Calculations with PET-OMAD-S in UPET were used to find at which pressure the longitudinal speed of sound of Pb (fcc) came to 2.24 km/s, within 0.02 km/s. The runs were restricted to the following settings: 0, 1, 2 and 4 GPa.

Starting at 0 GPa, the calculation returned 2.08 km/s.

At the outermost setting, the first run had returned a value below the target. The search continued on the one remaining side with 1 GPa, which gave 2.18 km/s.

A straight line through the last two runs reached the target at about 1.6 GPa. The nearest available setting, 2 GPa, gave 2.28 km/s.

No setting met the tolerance. The target of 2.24 km/s fell between the results for the neighbouring settings 1 GPa and 2 GPa, yet both missed it. 2 GPa came closest, at 2.28 km/s. Linear interpolation between the two placed the target at about 1.6 GPa.